# Which of the crystals of two elements has the refractive index at 589 nm with excitons we want

Let's search 11 crystals of two elements for one whose refractive index at 589 nm with excitons comes to 2.591, within 0.020, calculating one candidate at a time with HSE06+BSE in VASP. Before any of these calculations, the crystal structures had been relaxed with r2SCAN, which is another method.

From earlier calculations we already know the energy of the first bright exciton of each candidate:

```
candidate	first bright exciton (eV)
Al2O3 (C2/m)	6.3
CaCl2 (Pnnm)	5.8
TiO2 (Fd-3m)	3.9
HfO2 (I4_1/amd)	5.7
CaCl2 (Pbcn)	6.0
BeO (wurtzite)	8.7
TiO2 (I4_1/amd)	3.6
SeO2 (P2_12_12_1)	3.8
ZrO2 (Pbcn)	5.5
ZrO2 (I4_1/amd)	5.2
Ta2O5 (C2/c)	4.4
```

Earlier results for crystals of two elements show that those with a higher energy of the first bright exciton mostly have a lower refractive index at 589 nm with excitons, so we use that to choose.

First up is SeO2, at 2.192. This undershoots. The search turns to TiO2 (I4_1/amd), whose energy of the first bright exciton is lower at 3.6 eV. The result is 2.584. Finally, TiO2 (I4_1/amd) comes out at 2.584, close enough to 2.591, and we stop after two runs.